Mean nearest-neighbour distance of Ca2TaBiO6 (I4/m) as a function of pressure

At which pressure does the mean nearest-neighbour distance of Ca2TaBiO6 (I4/m) reach 2.082 Å, within 0.001 Å? Calculations with LDA in SIESTA answer this. The choice of setting is limited to 0, 2.5, 5 and 10 GPa.

Start at 0 GPa. The result is 2.090 Å. The current value is too high. Physics tells us that pressure usually brings the atoms closer together. This points to 2.5 GPa, which gives 2.082 Å. This is within the tolerance. The search ends.